**Controlling the density of Nb3CN2 (C2/m) through the strain along [001] under uniaxial stress**

A search was made for the strain along [001] under uniaxial stress at which the density of Nb3CN2 (C2/m) equals 7.91 g/cm³ to within 0.01 g/cm³, using PBE as implemented in the unnamed plane-wave code. Only the settings 0, +1.2, +2.4 and +3.6 % can be examined, as the runs are restricted to these values.

A first run at 0 % produces 8.02 g/cm³.

It is known that stretching a crystal usually lowers its density. As the result so far was too high, the search continued with +2.4 %, yielding 7.94 g/cm³.

A straight line through the last two results reaches the target at about +3.3 %. The nearest available setting is +3.6 %, which gives 7.91 g/cm³.

This lies within the tolerance, and the search ended there.